Finding the share of Sb replaced by Bi at which MgAgSb (half-Heusler) reaches the wanted transverse speed of sound

The question was what share of Sb replaced by Bi brings the transverse speed of sound of MgAgSb (half-Heusler) to 1.48 km/s, give or take 0.01 km/s. I searched for the answer with PET-OMAD-S in UPET 0.3.1. Of all the settings, only 0, 25, 50, 75 and 100 % are open to me for runs.

I started at 0 % and got 1.57 km/s. The value from my first run was too high, and that run had used the last setting available in that direction. That left one side only, so I tried 25 % and got 1.51 km/s.

I was heading the right way but hadn't reached the target, so I tried 50 % next. The result was 1.44 km/s. I could not find a setting within the tolerance. The target, 1.48 km/s, lies between what I got for 25 % and for 50 %, which are next to each other in the list. 25 % is closer, with 1.51 km/s, and linear interpolation suggests the target would be reached near 36 %.